The search covers 14 crystals that contain antimony, with an estimated Vickers hardness of 3.13 GPa, within 0.10 GPa, as the aim. One candidate at a time is calculated with PET-OMat-S in UPET 0.3.1. The table below lists the mean nearest-neighbour distance of every candidate, taken from earlier calculations.

| candidate | structure | mean nearest-neighbour distance (Å) |
|---|---|---|
| In6SbAs5 | P3m1 | 2.692 |
| Al2SbAs | Pca2_1 | 2.537 |
| AlGa4Sb3As2 | R3m | 2.571 |
| Al4Ga3Sb5As2 | R3m | 2.611 |
| AlGaIn2Sb4 | R3m | 2.740 |
| Al2GaInSbAs3 | Pm | 2.556 |
| GaInSb2 | R3m | 2.741 |
| GaB3SbAs3 | R3m | 2.204 |
| Al4Ga2Sb3As3 | Pm | 2.553 |
| Al6GaSb7 | I-4m2 | 2.696 |
| AlGaIn3Sb5 | R3m | 2.774 |
| Al4SbAs3 | Pmm2 | 2.510 |
| Al2Ga2Sb3P | Cmm2 | 2.539 |
| Ga8SbP7 | Cm | 2.394 |

In crystals that contain antimony, as earlier results show, the estimated Vickers hardness mostly falls as the mean nearest-neighbour distance rises, being lower where the mean nearest-neighbour distance is larger, and the choice follows this.

The calculation for Al2Ga2Sb3P, taken first, yields 4.68 GPa. Since the result lies above the target, the next candidate should have a larger mean nearest-neighbour distance. The choice is In6SbAs5 (2.692 Å), giving 3.54 GPa. A linear estimate from the last two results places the target near a mean nearest-neighbour distance of 2.747 Å. The closest remaining candidate is GaInSb2 (2.741 Å), which gives 3.10 GPa. With this value inside the tolerance, the search is complete after three runs.